### Search over biaxial strain in the (001) plane for a chosen in-plane stress of CoF2 (rutile)

This section searches for the biaxial strain in the (001) plane at which CoF2 (rutile) has an in-plane stress of −2.70 GPa, within 0.20 GPa. The runs use r2SCAN+rVV10 in the unnamed plane-wave code. Results are available for -1.6, -0.8, +0.8 and +1.6 %, and nowhere in between.

First, at +0.8 %: 1.20 GPa.

The value so far is too high. Since more stretching needs more tensile stress, the next run uses −1.6 %, which gives −2.60 GPa. This is within the tolerance, so the search ends here.